Task for NiSi2 (fluorite): tune the pressure until the lattice parameter a hits 5.32 Å, within 0.01 Å. All runs use PBE in VASP 6.6.1. We can run the calculations only at 0, 4, 8, 12 and 16 GPa.

At 0 GPa the calculation returns 5.44 Å.

The value so far is too high. Since pressure usually shortens the lattice parameters, the next run moves to 4 GPa, which gives 5.40 Å.

Drawing a straight line through the last two points puts the target near 12.0 GPa. At 12 GPa, the nearest option, we obtain 5.32 Å.

That is within the tolerance. The search takes three runs in total.